# Searching crystals that contain iron for a target volume per atom

Among 10 crystals that contain iron, we look for a volume per atom of 13.308 Å³ within 0.200 Å³. Candidates are run one after another with PBE in SIESTA 5.4.2. Below, every candidate appears with its known mean atomic mass.

| candidate | structure | mean atomic mass (u) |
|---|---|---|
| Y4MnFe3Si4 | P-4m2 | 57.54 |
| Fe4NiPtIr2 | C2/m | 107.70 |
| Fe3Co2Pd | P-3m1 | 65.30 |
| Sr2FeH6 | Fm-3m | 26.35 |
| FeCo8Se4S4 | I4/mmm | 57.14 |
| Ca2TaFeO6 | P4/mmm | 41.29 |
| LiFeNiPt | Pmmm | 79.14 |
| BaMgFeH6 | F-43m | 24.84 |
| Fe2Sb | P4/nmm | 77.82 |
| MnFeNi3Pt3 | P4mm | 109.01 |

Among crystals that contain iron, a higher mean atomic mass has mostly gone with a larger volume per atom in earlier results, and the search uses this as a guide. For LiFeNiPt, the first candidate, the result is 12.515 Å³. Too low. Moving to a higher mean atomic mass, we try Fe4NiPtIr2 (107.70 u) and get 13.059 Å³. The value lies below the target. Next is MnFeNi3Pt3, whose mean atomic mass of 109.01 u is higher, and it gives 13.290 Å³. With this result, the crystal that was looked for is found after three runs.